My question here is which of 17 crystals of space group I4/mmm reaches an entropy at 298 K of 36.55 J/(K·mol of atoms), with a tolerance of 0.70 J/(K·mol of atoms). I answered it by calculating candidates one after another with PET-OMAD-S in UPET 0.3.1. Earlier calculations provide the volume per atom of every candidate, and I collect them here.

```
candidate  volume per atom (Å³)
VAl3                     14.393
YAg2                     20.473
SrPd2P2                  17.152
BePd2                    12.139
HfNi2Si2                 13.257
LaCo2Si2                 15.534
InPd3                    15.649
NbW2                     16.281
Al2Os                    13.784
ScCu2Si2                 14.268
YCo2B2                   11.443
LaIr2Si2                 17.250
Ca2As                    26.374
HfTa2C3                  11.306
Ba2HfO4                  16.402
KRh2P2                   19.413
Zr3TiH8                   8.478
```

My choice is guided by earlier results for crystals of space group I4/mmm, in which those with a larger volume per atom mostly also show a higher entropy at 298 K. The search starts with KRh2P2. Its entropy at 298 K is 28.72 J/(K·mol of atoms). Too low. The next choice is therefore Ca2As, with a larger volume per atom of 26.374 Å³. Its result is 36.94 J/(K·mol of atoms). That matches the target of 36.55 J/(K·mol of atoms), and the search among the crystals is complete.